## The share of Sr replaced by Ba at which SrCuO2 (Cmcm) reaches the density I was after

My question here is simple: what share of Sr replaced by Ba brings the density of SrCuO2 (Cmcm) to 5.398 g/cm³, give or take 0.030 g/cm³? To find out, I ran PBEsol calculations in VASP. I could only run the calculations at 0, 25, 50, 75 and 100 %, so the answer has to come from those settings.

My first run, at 50 %, gives 5.708 g/cm³. The result is too high, and I do not yet know which way to turn. At 100 %, I get 6.010 g/cm³. That step went the wrong way, so I tried 25 %, on the other side. It gives 5.551 g/cm³. The direction was right, the distance too short. At 0 %, further on, I get 5.394 g/cm³. This falls within the tolerance, and I stopped there.